The task is to find the pressure at which ScAlO3 (I4/mcm) has a lattice parameter c of 7.129 Å, to within 0.003 Å. Each run uses PBEsol in Quantum ESPRESSO. Runs can only be done at 0, 3, 6 and 12 GPa. Nothing in between is available.

A first run at 0 GPa gives a value of 7.160 Å. The value so far is too high. Since pressure usually shortens the lattice parameters, the next run moves to 3 GPa, which gives 7.145 Å. From a linear estimate through the last two points, the target lies near 6.2 GPa. The closest available setting, 6 GPa, yields 7.131 Å. That is close enough to the target of 7.129 Å, so the search stops here after three runs.